Tuning the birefringence of KNbO3 (cubic perovskite) by strain along [111] under uniaxial stress

This memo reports a search for the strain along [111] under uniaxial stress at which KNbO3 (cubic perovskite) has a birefringence of 0.013, to within 0.001. All runs use PBEsol in VASP. Only the following settings can be checked: -1.2, 0, +1.2 and +2.4 %.

At 0 %, the starting point, the result is 0.000. That is too low, and one run does not show which way to go. A second run at +2.4 % gives 0.014.

Since this is within tolerance, the search ends after two runs. An exact value of 0.013 would correspond to roughly +2.23 %, interpolated between runs.